The aim of this search is to identify, among 8 crystals of space group Pbcn, one whose formation energy equals 1.2635 eV/atom to within 0.2000 eV/atom. Each candidate was calculated individually with the unnamed code at the r2SCAN+D3(BJ) level.

The following table lists, for each candidate, the volume per atom established in earlier calculations.

| candidate | volume per atom (Å³) |
|---|---|
| CS2 | 26.35 |
| Y2O3 | 13.98 |
| Te2C | 34.94 |
| Se2C | 29.70 |
| LaSbO4 | 14.97 |
| NbAlO4 | 9.96 |
| Ga2O3 | 9.31 |
| In2O3 | 12.24 |

Previous results for crystals of space group Pbcn show a general tendency for the formation energy to be higher when the volume per atom is larger, and candidates were chosen with this in mind.

1. The first candidate is In2O3, for which the formation energy comes out at -1.8573 eV/atom.
2. This is too low, so a crystal with a larger volume per atom was chosen next: Se2C, with a volume per atom of 29.70 Å³. It gives 0.6695 eV/atom.
3. A linear estimate from the two most recent results places the target near a volume per atom of 33.80 Å³. The nearest remaining candidate is Te2C, with 34.94 Å³, which yields 1.1311 eV/atom.

This crystal is therefore the one sought, and the search ends here.